Among 12 crystals of space group Imm2, one is sought with a mean nearest-neighbour distance of 2.483 Å, within 0.020 Å. Since each mean nearest-neighbour distance must be calculated with PET-MAD-S 1.6 in UPET 0.3.1, the candidates are taken one by one.

The candidates and their known mean atomic mass are as follows.

```
candidate  mean atomic mass (u)
Zn3TeSeS                  72.46
AlGa4P5                   46.07
AlGa2Sb3                  88.62
Cu2SnO3                   48.97
GaIn2AsP2                 72.71
MgCdHgTe3                120.02
Cu2GeSe3                  72.77
Zr4HfCN4                  61.14
Zn2CdSe3                  80.01
Cd2HgTe2S                118.78
In5AsN4                   70.50
In3SbAsP                  95.35
```

Earlier results for crystals of space group Imm2 show that those with a higher mean atomic mass mostly have a larger mean nearest-neighbour distance. This guides the choice of the next candidate.

The search opens with In3SbAsP. Its mean nearest-neighbour distance is 2.646 Å. The result exceeds the target. The next candidate therefore has a lower mean atomic mass: Zn2CdSe3 (80.01 u), which gives 2.484 Å. This agrees with the target of 2.483 Å within the tolerance, which identifies the crystal sought after two runs.